The density of 14 crystals that contain niobium is calculated one candidate at a time, with LDA in VASP 6.6.1, until one reaches 7.17 g/cm³ within 0.20 g/cm³. For all candidates the mean atomic mass is known and listed below.

\begin{tabular}{lr}
\hline
candidate & mean atomic mass (u) \\
\hline
NbCu (rock salt) & 78.2 \\
NbN (rock salt) & 53.5 \\
Nb2AlC (P6\_3/mmc) & 56.2 \\
NbSi2 (P6\_222) & 49.7 \\
NbTe2 (CdI2 type) & 116.0 \\
NbTc (Cmmm) & 95.0 \\
NbRu3 (P-6m2) & 99.0 \\
NbSi2 (P6\_422) & 49.7 \\
NbB2 (P6/mmm) & 38.2 \\
NbSi (CsCl type) & 60.5 \\
TiNb (P4/mmm) & 70.4 \\
NbRu (CsCl type) & 97.0 \\
LiNbO3 (R3c) & 29.6 \\
Nb3Sn (Pm-3n) & 99.4 \\
\hline
\end{tabular}

Earlier results for crystals that contain niobium show that a higher mean atomic mass mostly goes with a higher density. This guides the choice of candidates.

The first candidate is NbSi2 (P6_222), with a density of 5.83 g/cm³. The value lies below the target, so NbSi is chosen for its higher mean atomic mass, 60.5 u. It yields 6.68 g/cm³. Following a linear estimate, the target should lie at a mean atomic mass of about 66.7 u. No remaining crystal is closer to this than TiNb, at 70.4 u. Its result is 6.99 g/cm³. This meets the target within the tolerance, so the search ends here with this crystal.